The search is for one of 12 crystals that contain zinc with a minimum direct gap of 0.48 eV, give or take 0.08 eV. Each candidate is calculated in turn with BEEF-vdW in VASP 6.6.1. The mean nearest-neighbour distance of every candidate is known from previous calculations. Here they are:

```
candidate     structure  mean nearest-neighbour distance (Å)
ZnS            P4_2/mnm                                 2.34
ZnBeGe2N4           I-4                                 1.86
ZnTe           wurtzite                                 2.70
ZnSnO3              R3c                                 2.03
ZnTe             P6_422                                 2.74
ZnGa2O4          spinel                                 2.01
TiZnCu2Se2S2       Fmm2                                 2.35
ZnCd5Te6           P3m1                                 2.84
MgZn3C4N8          R-3m                                 1.48
ZnCd5S6            P3m1                                 2.53
Mg2ZnC3N6          C2/m                                 1.48
ZnCd5Se6           P3m1                                 2.65
```

For crystals that contain zinc, earlier results show that mean nearest-neighbour distance and minimum direct gap tend to move in opposite directions: a larger mean nearest-neighbour distance mostly means a smaller minimum direct gap. We use this to pick the next candidate. Our first calculation, for Mg2ZnC3N6, gives 3.21 eV. The result is above the target, so we turn to a crystal with a larger mean nearest-neighbour distance, namely ZnTe (P6_422) (2.74 Å), which gives 0.22 eV. A linear estimate from the last two results points to a mean nearest-neighbour distance near 2.63 Å. Of those still untested, ZnCd5Se6 is closest at 2.65 Å, and it comes out at 0.50 eV. With this result, the search is over: this is the crystal we wanted, found after three runs.